We want to find the biaxial strain in the (0001) plane at which SiGe (wurtzite) has a maximum zone-centre phonon frequency without LO shift of 402 cm⁻¹, within 1 cm⁻¹. The runs are done with PBEsol, using GPAW 26.7.0. The calculations are limited to a fixed set of settings, namely 0, +1.2, +2.4 and +3.6 %, and no values in between are available.

The first calculation is done at 0 %. It gives 407 cm⁻¹. With the first run at one end of the range and its value too high, there is only one direction left to search. +1.2 % comes next and yields 402 cm⁻¹. This result is within the tolerance, so the search is finished.